# Solution: tuning the uniaxial stress of CoIr2Ru3 (P-3m1) through the strain along [0001] under uniaxial stress

Here I determine the strain along [0001] under uniaxial stress at which CoIr2Ru3 (P-3m1) reaches a uniaxial stress of 8.918 GPa, within 0.900 GPa, by calculation with PBEsol in GPAW 26.7.0. For the calculations, I am limited to -1.5, -0.75, +0.75 and +1.5 %.

At −0.75 % I obtain −4.555 GPa. With the value too low, I use the fact that more stretching needs more tensile stress and pick +0.75 % next. This gives 4.392 GPa. The straight line through the last two runs crosses the target at about +1.51 %. I therefore calculate at +1.5 %, the nearest setting, which yields 8.585 GPa. That is close enough to the target of 8.918 GPa, and I stop.